Using SevenNet-0+D3(BJ) in SevenNet, I searched for the biaxial strain in the (100) plane at which ZrHfS4 (P2/m) has a density of 4.981 g/cm³, within 0.010 g/cm³. I can only run the calculation at the following settings: -2, -1, 0, +1 and +2 %.

At 0 %, the first run gives 5.098 g/cm³. So far the value is too high. Since stretching a crystal usually lowers its density, I moved to +1 %, which gives 5.038 g/cm³.

Drawing a straight line through the last two points puts the target at about +2.0 %. At +2 %, the closest available setting, the result is 4.978 g/cm³. The run at +2 % gives 4.978 g/cm³ and meets the target of 4.981 g/cm³, after three runs.

The table below lists all runs described above, in the order in which I made them.

| strain (%) | density (g/cm³) |
|---|---|
| 0 | 5.098 |
| 1 | 5.038 |
| 2 | 4.978 |